**Going through crystals that contain manganese to match a minimum direct gap**

We're looking through 9 crystals that contain manganese for a minimum direct gap of 2.805 eV, with a tolerance of 0.100 eV. The minimum direct gap of each candidate is calculated with PBE+U in VASP as we go. Just so it's clear where the structures come from, they had been relaxed with PBE beforehand, not with the method used for these values. The table gives the mean atomic mass for all the candidates, known beforehand.

```
candidate  structure  mean atomic mass (u)
HfTiMn2O6         R3                  43.2
Mn2PCl          R-3m                  44.1
BaMnBiAs      I4/mmm                 119.0
MnSiN2        Pna2_1                  27.8
ZrTiMn2O6         R3                  34.5
MnP4             P-1                  35.8
MnF2          rutile                  31.0
BaMnBiP       I4/mmm                 108.1
TiMn2SnO6         R3                  37.2
```

Earlier results for crystals that contain manganese show that those with a higher mean atomic mass mostly have a smaller minimum direct gap, so we use that to choose.

The search opens with MnP4, with a minimum direct gap of 1.214 eV. This undershoots. The search turns to MnSiN2, whose mean atomic mass is lower at 27.8 u. The result is 3.326 eV. If the change between the last two results were linear, the target would sit at a mean atomic mass of about 29.8 u. Among those left, MnF2 is closest at 31.0 u. It gives 3.612 eV. So MnF2 is a step the wrong way, which tells us there's more to this than the mean atomic mass. Since the value is too high, we pick ZrTiMn2O6, whose mean atomic mass is higher at 34.5 u. The calculation gives 2.876 eV. The crystal ZrTiMn2O6 meets the target with 2.876 eV, after four runs.